**Search over pressure for a chosen lattice parameter a of Ga2SeS (P-6m2)**

Target: a lattice parameter a of 3.6272 Å for Ga2SeS (P-6m2), within 0.0030 Å. Calculations with LDA in the unnamed code search over pressure. Runs can be made at 0, 1, 2 and 3 GPa and at no other settings.

The search starts at 3 GPa and gets 3.5734 Å.

The current value is too low. As pressure usually shortens the lattice parameters, the search steps to 2 GPa and obtains 3.5897 Å.

A straight line through the last two runs reaches the target at about -0.3 GPa. The nearest available setting, 0 GPa, gives 3.6252 Å.

The result lies within tolerance, and the search is complete after three runs.